### Reaching a target in-plane stress in CuIr2 (I4/mcm) by varying the biaxial strain in the (001) plane

Which biaxial strain in the (001) plane gives CuIr2 (I4/mcm) an in-plane stress of −6.4 GPa, within 0.7 GPa? We find out by calculation with PBEsol in VASP. Only the settings -2, -1, +1 and +2 % are open to us.

First run: at −1 %, the result is −3.3 GPa.

So far the value is too high. We know that more stretching needs more tensile stress. The search therefore moves to −2 %. The result is −6.3 GPa.

The result is close enough to −6.4 GPa. The search is complete after two runs.